Calculations with LDA, performed in GPAW, are used to determine the strain along [0001] under uniaxial stress at which WMoSe4 (P-6m2) attains a volume per atom of 19.259 Å³, to within 0.020 Å³. The set of settings at which calculations were possible is limited to -2.25, -1.5, -0.75 and 0 %.

The first calculation, at 0 %, gives 19.389 Å³.

Given that the present result is too high, and given that stretching a crystal usually gives it more volume, the appropriate next setting is -1.5 %. It gives 19.137 Å³.

A straight line through the last two results reaches the target at about -0.77 %. The nearest available setting is -0.75 %, which gives 19.263 Å³.

The calculation at -0.75 %, giving 19.263 Å³, meets the target, and no further runs are required.

For reference, the table below lists every run discussed so far, arranged in the order of execution.

| strain (%) | volume per atom (Å³) |
|---|---|
| 0 | 19.389 |
| -1.5 | 19.137 |
| -0.75 | 19.263 |